Which of these 13 crystals that contain aluminium has an effective electron mass of 0.42 mₑ, to within 0.03 mₑ? We work through them one at a time with rSCAN in VASP.

For each candidate, the minimum direct gap is known from earlier calculations and is given in the following table.

| candidate | structure | minimum direct gap (eV) |
|---|---|---|
| ScAlN2 | R-3m | 3.0 |
| Al4SbAs2P | Pmm2 | 1.1 |
| LaAlO3 | P3m1 | 3.3 |
| Sc3Al2BN6 | P3m1 | 3.0 |
| Al2GaInP4 | R3m | 1.7 |
| AlGa2As3 | Imm2 | 1.4 |
| Al3Sb2As | I-4m2 | 1.3 |
| Al3InP4 | R3m | 2.5 |
| Y3Al2BN6 | P3m1 | 2.3 |
| AlGa2Sb3 | I-4m2 | 0.7 |
| Al3InSbP3 | Pmm2 | 1.2 |
| AlInO3 | C2/m | 2.9 |
| ScTa2AlO8 | P2 | 4.3 |

Among crystals that contain aluminium, a larger minimum direct gap mostly goes with a larger effective electron mass, according to earlier results. This tells us where to look first. We start with Al4SbAs2P, which gives 0.29 mₑ. That is too low, so next we take a crystal with a larger minimum direct gap: AlGa2As3, whose minimum direct gap is 1.4 eV. It gives 0.08 mₑ. The result for AlGa2As3 moved away from the target, against the rule of thumb, so the minimum direct gap is not all that counts. We carry on with the search. To bring the value up we choose a larger minimum direct gap: Y3Al2BN6 has 2.3 eV and gives 0.27 mₑ. Since we fell short, we look for a larger minimum direct gap. Al3InP4, at 2.5 eV, gives 0.34 mₑ. Below target, so we go to AlInO3, whose minimum direct gap is larger at 2.9 eV. Result: 0.29 mₑ. The value for AlInO3 moved the wrong way, which shows that the minimum direct gap is not the whole story. We keep going. To bring the value up we choose a larger minimum direct gap: LaAlO3 has 3.3 eV and gives 0.41 mₑ. That is close enough to 0.42 mₑ, and this crystal is the one we were after.